Target: a mean nearest-neighbour distance of 2.62 Å for In2SbP (R3m), within 0.01 Å. Setting: pressure. Method: MACE-MPA-0 in MACE. Runs can be done only at 0, 2, 4, 6 and 8 GPa, and at no other settings.

At 8 GPa, the first result is 2.55 Å. The current value is too low. It is known that pressure usually brings the atoms closer together, so 4 GPa is the sensible next setting. It gives 2.59 Å. The last step went the right way but not far enough, so the next run goes further, to 2 GPa. It gives 2.62 Å. That falls within tolerance, which finishes the search in three runs.

Here are all the runs from above, in the order they were carried out.

| pressure (GPa) | mean nearest-neighbour distance (Å) |
|---|---|
| 8 | 2.55 |
| 4 | 2.59 |
| 2 | 2.62 |